Goal: find the strain along [100] under uniaxial stress at which the Fermi velocity of Si2GeC (P-4m2) reaches 7.02 ×10⁵ m/s, within 0.10 ×10⁵ m/s. Calculations with PBE in VASP 6.6.1 answer this. Calculations are available at -3, -2, -1 and 0 % and at no other settings.

At 0 % the result is 4.67 ×10⁵ m/s. Since the first run was at the end of the range and already came out too low, the search can move in one direction only. -2 % gives 6.27 ×10⁵ m/s.

The last two runs give a linear estimate of about -2.9 %. Nearest available: -3 %, with 7.03 ×10⁵ m/s. This is within the tolerance, so the search ends.